# Finding the pressure at which FeF2 (rutile) has the required mean nearest-neighbour distance

PBE calculations in VASP 6.6.1 are used to find at which pressure the mean nearest-neighbour distance of FeF2 (rutile) equals 1.995 Å, within 0.003 Å. Calculations can be carried out only at the following settings: 0, 5, 10 and 15 GPa.

The first run, at 15 GPa, gives 1.927 Å. At this stage the value is too low. Given that pressure usually brings the atoms closer together, 10 GPa is the setting to try next, and it gives 1.947 Å. A straight line through the last two runs reaches the target at about -2.0 GPa. The nearest available setting is 0 GPa, which gives 1.996 Å. This meets the target of 1.995 Å within the tolerance, and no further runs are needed after three runs.